Which of 10 crystals of space group Fd-3m had an effective electron mass of 0.284 mₑ, within 0.010 mₑ? The effective electron mass was calculated for one candidate at a time with PBE in SIESTA. Previous calculations supplied the starting point, namely the band gap of each candidate, listed here.

```
candidate  band gap (eV)
Ta2Pb2O7           1.617
In2Ge2O7           0.739
Lu2Ge2O7           2.586
Y2Ge2O7            2.630
Zr3N4              0.558
BaSrF4             6.440
ScInN2             1.542
Si3N4              3.255
Hf3N4              0.902
Ga2Ge2O7           0.578
```

Earlier results for crystals of space group Fd-3m showed that those with a larger band gap mostly had a larger effective electron mass, and this guided the choice. The calculation for Y2Ge2O7, the first candidate, gave 0.306 mₑ. With the result too high, the next pick was Lu2Ge2O7, whose band gap was smaller at 2.586 eV. It gave 0.286 mₑ. This was the crystal in question, since its value lay within the tolerance of the target.